Our aim is to tune the pressure until the lattice parameter a of Fe2PdPt (Cmmm) equals 5.3309 Å within 0.0030 Å, with every step computed using PBEsol in GPAW. In answering it, we can draw only on calculations at 0, 2, 4, 6 and 8 GPa, the settings at which runs are possible.

At 6 GPa, the initial run gives a value of 5.3136 Å. The result up to this point is too low. It is known that pressure usually shortens the lattice parameters, so the setting has to be shifted accordingly, and with 2 GPa the calculation gives 5.3459 Å. A straight line through the last two runs reaches the target at about 3.9 GPa. The nearest available setting is 4 GPa, and there the result is 5.3293 Å. The result is close enough to the target value of 5.3309 Å to fall within the tolerance, and the search is complete after three runs.